In this example we search for a value of the biaxial strain in the (0001) plane. At that value, the maximum zone-centre phonon frequency without LO shift of ZnHgSeS (P3m1) should be 310.6 cm⁻¹, give or take 0.5 cm⁻¹. We use PBEsol in VASP 6.6.1 for every run. Only the following settings can be chosen for a run: -0.8, 0, +0.8 and +1.6 %.

We begin at −0.8 %. The first run gives 314.4 cm⁻¹.
The first run sat at one end of the range of settings, and its result came out too high. That leaves settings on one side only. The next run, at 0 %, gives 310.7 cm⁻¹.
This is within the tolerance. So the search stops here.